We look for a crystal among 10 crystals that contain oxygen with a maximum zone-centre phonon frequency without LO shift of 684 cm⁻¹, to within 8 cm⁻¹. Each run covers one candidate, with MACE-MPA-0 in MACE.

Earlier calculations give the following mean nearest-neighbour distance for the candidates:

```
candidate                  mean nearest-neighbour distance (Å)
GdGaO3 (cubic perovskite)                                2.088
LiCuPt2O6 (R32)                                          1.899
Zn3CuO4 (P3m1)                                           1.988
ZnIn4CdO8 (F-43m)                                        2.155
PbSbAsO6 (P312)                                          1.976
Mg3ZnGe2O8 (R-3m)                                        1.893
YSc2AlO6 (P4/mmm)                                        2.178
SnSiO4 (C222_1)                                          1.693
Sr3NiO4 (Pm-3m)                                          2.513
YbLaTi2O6 (P4/mmm)                                       2.100
```

For crystals that contain oxygen, earlier results link a larger mean nearest-neighbour distance mostly to a lower maximum zone-centre phonon frequency without LO shift. The next candidate is chosen accordingly. We start with YSc2AlO6. Its maximum zone-centre phonon frequency without LO shift comes out as 604 cm⁻¹. Since the value is too low, we pick GdGaO3, whose mean nearest-neighbour distance is smaller at 2.088 Å. The result is 683 cm⁻¹. This crystal is therefore the one looked for. Search complete after two runs.